At which biaxial strain in the plane normal to [001] does the pressure of Cu3N (Pm-3m) come to 1.5 GPa, within 0.3 GPa? This is answered with PBEsol in the unnamed plane-wave code. The available runs are limited to -3, -2.4, -1.8, -1.2 and −0.6 %.

The first run, at −1.2 %, gives 2.7 GPa.

The result so far is too high. Since stretching a crystal lowers the pressure in it, the next setting is −0.6 %. It gives 1.3 GPa.

With this, the target is reached. Two runs were needed in total.

Interpolation between the runs puts the exact value of 1.5 GPa at about −0.686 %.